### Pressure and the lattice parameter a of AlAu2 (I4/mmm)

We seek the pressure at which AlAu2 (I4/mmm) has a lattice parameter a of 3.2179 Å, within 0.0060 Å. The answer comes from PBEsol calculations in the unnamed code. Only the settings 0, 4, 8, 12 and 16 GPa are available for runs.

First, a run at 4 GPa. It gives 3.2980 Å.
The current result is too high. Because pressure usually shortens the lattice parameters, the search turned to 12 GPa, which gave 3.2439 Å.
The last two runs suggest, on a straight line, about 15.8 GPa. So the next run is at 16 GPa, the nearest setting. It gives 3.2201 Å.
This is close enough to the target of 3.2179 Å. The search stops here.